**Finding the biaxial strain in the (001) plane that sets the strain normal to the plane of CoNi2PdSi8 (Cm)**

We wish to know the biaxial strain in the (001) plane at which the strain normal to the plane of CoNi2PdSi8 (Cm) comes to 0.98 %, give or take 0.20 %. Calculations with PBEsol, carried out in VASP, will settle the question. It should be borne in mind that the computations are limited to -1.6, -0.8, +0.8 and +1.6 %.

Starting at +1.6 %, the result is -1.79 %. As the current value is too low and a crystal that is stretched in a plane usually gets thinner across it, the search moves to -0.8 %. This gives 1.00 %. This lies within the tolerance, so we are finished after two runs. If we interpolate between the calculated points, exactly 0.98 % corresponds to about -0.783 %.